The task is to find the biaxial strain in the (0001) plane at which the minimum direct gap of InTe (P6_3/mmc) reaches 0.49 eV, to within 0.03 eV. Calculations with PBE+D3(BJ) in VASP 6.6.1 are used to answer it. Calculations can only be run at the following settings: -3.6, -2.4, -1.2 and 0 %.

A first calculation at 0 % yields 0.28 eV. Starting from an extreme setting produced a value that is too low, so every remaining candidate lies on the opposite side. Running -2.4 % next yields 0.72 eV. A straight line through the last two runs suggests -1.1 %. The nearest setting that can be used is -1.2 %, giving 0.50 eV. That lies within tolerance, and no further runs are needed.